Among 8 crystals of space group Fdd2, the one with a band gap of 5.672 eV, within 0.060 eV, was sought by calculating one candidate after another with PBE in GPAW. The geometries were taken from an earlier relaxation with r2SCAN. For every candidate, the table below gives the mean atomic mass, which was known beforehand.

```
candidate  mean atomic mass (u)
NaBiTe2                     122
P2O5                         20
ZrP2S6                       38
Au2O3                        88
TiP2S6                       34
HfP2S6                       48
P2Se5                        65
P2S5                         32
```

Since earlier results for crystals of space group Fdd2 mostly pair a higher mean atomic mass with a smaller band gap, candidates were chosen with this in mind. Starting with P2S5, the calculation yields 1.474 eV. Being too low, the result leads to P2O5, a candidate with a lower mean atomic mass of 20 u. Its calculation gives 5.651 eV. That matches 5.672 eV within the tolerance, so this crystal is the one being looked for.